Searching among crystals that contain silver for a given elastic constant C12

This section searches 11 crystals that contain silver for a crystal with an elastic constant C12 of 140 GPa, to within 4 GPa. Each candidate in turn is calculated in SIESTA 5.4.2 with LDA. As a starting point, the volume per atom of each candidate is taken from earlier calculations and shown in the table.

```
candidate          structure  volume per atom (Å³)
Ag3Au2                  R-3m                16.397
MgAgF3      cubic perovskite                11.284
K2InAgCl6              Fm-3m                25.688
Li2AgGe              Heusler                13.922
AgPO3                    R-3                10.174
LiAl2AgTe4               I-4                28.999
NaAg2            cubic Laves                19.389
AgGaS2                 I-42d                20.646
LiAgGeN2               P-4m2                11.697
SrAgO2                P4/mmm                14.143
AlCd2AgSe4             I-42m                25.584
```

Previous results for crystals that contain silver indicate that a larger volume per atom mostly comes with a lower elastic constant C12. Candidates are chosen with this in mind.

1. A first calculation, for AlCd2AgSe4, yields an elastic constant C12 of 59 GPa.
2. This is too low, so a crystal with a smaller volume per atom comes next: LiAgGeN2, with 11.697 Å³. It gives 87 GPa.
3. With the last value too low, AgPO3 is taken next, as its volume per atom (10.174 Å³) is smaller. The calculation yields 141 GPa.

The crystal sought is therefore this one, found within the tolerance of the target after three runs.